# Picking from crystals that contain lutetium a crystal with the right minimum direct gap

Here is the search for a minimum direct gap of 3.17 eV, within 0.10 eV, among 9 crystals that contain lutetium. The minimum direct gap was calculated for one candidate at a time, with rSCAN in GPAW. Here are the volumes per atom of the candidates, as known from previous calculations:

\begin{tabular}{lrr}
\hline
candidate & structure & volume per atom (Å³) \\
\hline
Lu2SeO2 & P-3m1 & 16.2 \\
LuYN2 & P-3m1 & 13.9 \\
LuAl2GaO6 & Cm & 11.2 \\
KLuS2 & R-3m & 24.6 \\
LuGaO3 & P6\_3/mmc & 12.0 \\
LuTaO4 & P-4m2 & 11.1 \\
LuGaO3 & cubic perovskite & 11.0 \\
LuNiBi & half-Heusler & 21.3 \\
LuYSi2O7 & C2 & 12.8 \\
\hline
\end{tabular}

For crystals that contain lutetium, previous results suggest that where the volume per atom is larger, the minimum direct gap is mostly smaller. I let that guide the search. The first candidate was LuAl2GaO6, with a minimum direct gap of 4.00 eV. Since the result is above the target, I picked LuYN2, whose volume per atom is larger, at 13.9 Å³. It came out at 0.95 eV. A straight line through the last two results puts the target at a volume per atom of about 11.9 Å³. Of those left, LuGaO3 (P6_3/mmc) comes nearest with 12.0 Å³, and it gave 3.13 eV. This crystal fits the target, so no further candidates needed checking.